Question: at which pressure does the band gap of Si2GeN4 (Pm) reach 4.2 eV, within 0.1 eV? Calculations with PBE in Quantum ESPRESSO 7.5 answer it. The calculations can be done at 0, 5, 10 and 20 GPa and at no other setting.

A first calculation at 0 GPa yields 3.5 eV.
A value that is too low at an end setting leaves one direction open. The search takes that direction. 10 GPa gives 4.0 eV.
The last step went the right way but not far enough. The next run is at 20 GPa, further on. It gives 4.2 eV.
The tolerance is met. The search stops here.